For Hf2TeSe2S (Cm), the aim is a mean nearest-neighbour distance of 2.657 Å, within 0.001 Å, and the quantity to be varied is the strain along [001] under uniaxial stress. The calculations were carried out at the PBE+D3(BJ) level in GPAW. Calculations are, however, available only at -2.4, -1.2, 0, +1.2 and +2.4 %, so the answer must be drawn from these settings alone.

Starting at 0 %, one obtains 2.653 Å. +1.2 % is the setting taken next. The reasoning is straightforward: the value is at present too low, and stretching a crystal usually moves its atoms apart. At +1.2 % the calculation gives 2.657 Å. As this is within the tolerance of the target, the search is complete, having required two runs in all.